In this exercise, the surface energy of 12 films with (110) faces that contain tungsten is calculated candidate by candidate with PET-MAD-S 1.6 in UPET, until one is found at 3.5 J/m² within 0.1 J/m².

We begin from the values of mean nearest-neighbour distance found in earlier calculations, which are given for each candidate in the table.

```
candidate      crystal structure    film  mean nearest-neighbour distance (Å)
Ta2W2Mo(110)                I4mm   9.1 Å                               2.6782
WP2(110)                    C2/m   8.7 Å                               2.3602
Ti2TaWN2(110)               P4mm   6.5 Å                               2.0557
MgWO4(110)              I4_1/amd   7.1 Å                               1.8237
W2Mo(110)                   Cmme   5.1 Å                               2.5104
WSi2(110)                 I4/mmm  13.7 Å                               2.5436
W(110)                       bcc  13.4 Å                               2.6956
Ta3WMo2(110)              P4/mmm   4.5 Å                               2.6347
TaNbWC3(110)                I4mm   4.4 Å                               2.1706
NbWC2(110)                P4/mmm   6.6 Å                               2.1357
WSiGe(110)                  I4mm  11.5 Å                               2.5738
WGe2(110)                 I4/mmm   7.0 Å                               2.6085
```

Among films with (110) faces that contain tungsten, a larger mean nearest-neighbour distance has mostly gone together with a higher surface energy in earlier results. We use this tendency to choose among the candidates.

1. The first calculation, for Ta3WMo2(110), yields a surface energy of 2.9 J/m².
2. Too low a value calls for a larger mean nearest-neighbour distance. The next candidate is W(110), at 2.6956 Å, and it yields 3.5 J/m².

This crystal is therefore the one sought, and the search ends here.